To find out at which biaxial strain in the (0001) plane the mean nearest-neighbour distance of TiAl3O6 (R3) equals 1.886 Å within 0.001 Å, a series of PBEsol runs was made in GPAW. Runs exist for 0, +0.75, +1.5 and +2.25 % and for no other settings.

The search begins at +1.5 %, with a result of 1.902 Å.

So far the result is too high. We know that stretching a crystal usually moves its atoms apart, so the search moves to 0 %. That run gives 1.886 Å.

This is close enough to the target of 1.886 Å, and the search ends after two runs.